We wanted to find the biaxial strain in the (010) plane at which AlIn2Cu3O6 (C2/m) had a volume per atom of 13.4 Å³, give or take 0.1 Å³. For that we ran MACE-MPA-0 in MACE. Only the settings 0, +1.5, +3 and +4.5 % are admissible for the calculations.

Our first try was at 0 %, which came out at 13.0 Å³. Since stretching a crystal usually gives it more volume, and our value was too low, we went to +1.5 % next. It came out at 13.2 Å³.

We drew a straight line through the last two points, which hit the target near +3.0 %. We ran at +3 %, the closest setting we had, and got 13.4 Å³. So we had hit the target within the tolerance and stopped.